Among 17 crystals that contain lanthanum, we look for one with a volume per atom of 11.54 Å³ ± 0.60 Å³. Candidates are calculated one by one with r2SCAN in the unnamed code. The table lists the known mean atomic mass of each candidate.

<table>
<tr><th>candidate</th><th>structure</th><th>mean atomic mass (u)</th></tr>
<tr><td>LaH2F</td><td>P6/mmm</td><td>40.0</td></tr>
<tr><td>KLaSn2O6</td><td>Fm-3m</td><td>51.1</td></tr>
<tr><td>La2InNi2</td><td>P4/mbm</td><td>102.0</td></tr>
<tr><td>LaInGe</td><td>P6_3/mmc</td><td>108.8</td></tr>
<tr><td>LaGa2Ag3O6</td><td>C2/m</td><td>58.2</td></tr>
<tr><td>LaLuIn2O6</td><td>R32</td><td>64.0</td></tr>
<tr><td>LaInO3</td><td>R-3c</td><td>60.3</td></tr>
<tr><td>La3Ta2N3O4</td><td>I-4m2</td><td>73.7</td></tr>
<tr><td>LaAl3</td><td>P6_3/mmc</td><td>55.0</td></tr>
<tr><td>LaSc2S4Br</td><td>P4/mmm</td><td>54.6</td></tr>
<tr><td>LaInAg2Se2O2</td><td>P4mm</td><td>82.4</td></tr>
<tr><td>LaAl</td><td>CsCl type</td><td>82.9</td></tr>
<tr><td>KLaTi2O6</td><td>Fm-3m</td><td>37.0</td></tr>
<tr><td>La2AsClF2</td><td>P4mm</td><td>71.0</td></tr>
<tr><td>LaCu5</td><td>P6/mmm</td><td>76.1</td></tr>
<tr><td>LaY2AlO6</td><td>P3m1</td><td>44.0</td></tr>
<tr><td>LaYO3</td><td>R32</td><td>55.2</td></tr>
</table>

In earlier results for crystals that contain lanthanum, mean atomic masses and volumes per atom mostly rise together. A higher mean atomic mass thus suggests a larger volume per atom.

1. Starting with LaAl3, the calculation gives 24.83 Å³.
2. The result is above the target. A lower mean atomic mass is needed, so KLaTi2O6 (37.0 u) comes next and gives 11.88 Å³.

This is the crystal sought, and the search stops here after two runs.